**A step-by-step search among crystals that contain boron for a target density of states near the Fermi level**

In this example we search among 10 crystals that contain boron. The goal is a density of states near the Fermi level of 0.296 states/eV per atom, within 0.010 states/eV per atom. We run LDA calculations in ABINIT 10.8.3, one candidate after another. All structures had been relaxed in advance. That relaxation used r2SCAN, a different method. Before starting, look at the mean atomic mass. The table gives it for all candidates.

| candidate | mean atomic mass (u) |
|---|---|
| MoB (Cmcm) | 53.38 |
| TaB2 (I4_1/amd) | 67.52 |
| InBAsP (R3m) | 57.88 |
| TaSn2B (P3m1) | 107.29 |
| HfB2 (P6/mmm) | 66.70 |
| MoB2 (I4_1/amd) | 39.19 |
| WB (Cmcm) | 97.33 |
| NbB2 (I4_1/amd) | 38.18 |
| BSbAsP (R3m) | 59.62 |
| GaBSbAs (Pmm2) | 69.30 |

Earlier results for crystals that contain boron show a trend. Those with a higher mean atomic mass mostly have a lower density of states near the Fermi level. We use this to guide our choice.

The search starts at MoB. There the density of states near the Fermi level is 0.459 states/eV per atom. This result is too high. So we pick a crystal with a higher mean atomic mass. We choose GaBSbAs, whose mean atomic mass is 69.30 u. It gives 0.048 states/eV per atom. By a straight line through the last two points, the target lies near 59.69 u in mean atomic mass. BSbAsP (59.62 u) is nearest and gives 0.235 states/eV per atom. A linear estimate from the last two results places the target near a mean atomic mass of 56.46 u. The closest remaining candidate is InBAsP, at 57.88 u, giving 0.287 states/eV per atom. So this crystal matches the target of 0.296 states/eV per atom. We can stop the search now.